I looked for the uniaxial strain along z that brings the shortest interatomic distance of ScAl3 (Cu3Au type) to 2.863 Å, within 0.002 Å, using PBEsol in the unnamed plane-wave code and trying one setting after another. I should add that I can only run the calculations at -3, -2.4, -1.8, -1.2, -0.6 and 0 % and at nothing in between.

To begin with I tried -3 %, which gave 2.837 Å. Since the value was too low and stretching a crystal usually moves its atoms apart, the sensible next step was -2.4 %. It gave 2.845 Å.

A straight line through the last two runs reaches the target at about -1.05 %, and the nearest setting available is -1.2 %, which gave 2.862 Å. Since this lies within the tolerance, the search was complete after three runs.